Finding a crystal with a wanted shear modulus among crystals that contain indium

This search goes through 13 crystals that contain indium to find one with a shear modulus of 66.06 GPa, within 2.00 GPa. The shear modulus is calculated with SevenNet-l3i5 in SevenNet, one candidate at a time. The table below collects the formation energy for all candidates, known from earlier calculations.

| candidate | formation energy (eV/atom) |
|---|---|
| AlInAg2O4 (P-1) | −1.468 |
| In3AsPN (P3m1) | 0.019 |
| AlGaInP3 (P3m1) | −0.406 |
| In5Sb2As2P (Imm2) | −0.180 |
| AlGa3In2Sb6 (P3m1) | −0.121 |
| AlInCu2Te4 (I-4) | −0.319 |
| In2SbAs (P3m1) | −0.164 |
| MgScInC (P-6m2) | −0.169 |
| GaIn5Sb2As3P (Cm) | −0.206 |
| Al2In2Sb3P (Pmm2) | −0.195 |
| Mg2Ga3InO8 (R-3m) | −2.044 |
| Sc4Al3GaIn2N10 (Cm) | −1.017 |
| In2PF (P4/nmm) | −0.862 |

Earlier results for crystals that contain indium show that those with a higher formation energy mostly have a lower shear modulus. We can use this to guide the choice. As a first try, AlInCu2Te4 gives 19.15 GPa. Because the result is too low, we choose AlInAg2O4, whose formation energy of −1.468 eV/atom is lower. Its result is 39.59 GPa. That falls short, so the next candidate is Mg2Ga3InO8, with a lower formation energy of −2.044 eV/atom. Its result is 65.86 GPa. This is the crystal we were looking for, so the search is finished.